The question is which of 17 crystals of two elements has a density of 8.279 g/cm³, within 0.300 g/cm³. The density is calculated with PBE in CP2K, one candidate at a time.

For every candidate, the mean atomic mass is already available. The list follows.

```json
[
  {"candidate": "BiF3 (Pnma)", "mean atomic mass (u)": 66.5},
  {"candidate": "Sb3As5 (R3m)", "mean atomic mass (u)": 92.5},
  {"candidate": "Ge5C (P3m1)", "mean atomic mass (u)": 62.5},
  {"candidate": "NbC (Cmcm)", "mean atomic mass (u)": 52.5},
  {"candidate": "Sn2O3 (P2_1/c)", "mean atomic mass (u)": 57.1},
  {"candidate": "Rh2P (antifluorite)", "mean atomic mass (u)": 78.9},
  {"candidate": "Ta2O5 (Pmmn)", "mean atomic mass (u)": 63.1},
  {"candidate": "NbNi4 (I4/m)", "mean atomic mass (u)": 65.5},
  {"candidate": "Zr2Si (I4/mcm)", "mean atomic mass (u)": 70.2},
  {"candidate": "ReGe2 (I4/mmm)", "mean atomic mass (u)": 110.5},
  {"candidate": "TaAg3 (Cu3Au type)", "mean atomic mass (u)": 126.1},
  {"candidate": "Al2Cu (antifluorite)", "mean atomic mass (u)": 39.2},
  {"candidate": "Si3Sn (R3m)", "mean atomic mass (u)": 50.7},
  {"candidate": "CdTe (rock salt)", "mean atomic mass (u)": 120.0},
  {"candidate": "LuTe (rock salt)", "mean atomic mass (u)": 151.3},
  {"candidate": "MgO2 (rutile)", "mean atomic mass (u)": 18.8},
  {"candidate": "InCu (P4/mmm)", "mean atomic mass (u)": 89.2}
]
```

For crystals of two elements, earlier data link mean atomic mass and density. A higher mean atomic mass mostly comes with a higher density. The search follows this link. First, Si3Sn is calculated. It gives 3.486 g/cm³. The value falls short of the target. The search moves to a higher mean atomic mass. ReGe2 has 110.5 u and gives 11.947 g/cm³. By a straight line through the last two results, the target lies near a mean atomic mass of 84.6 u. The next candidate is InCu, with 89.2 u. It gives 8.241 g/cm³. This crystal reaches 8.279 g/cm³ within the tolerance. The search stops here.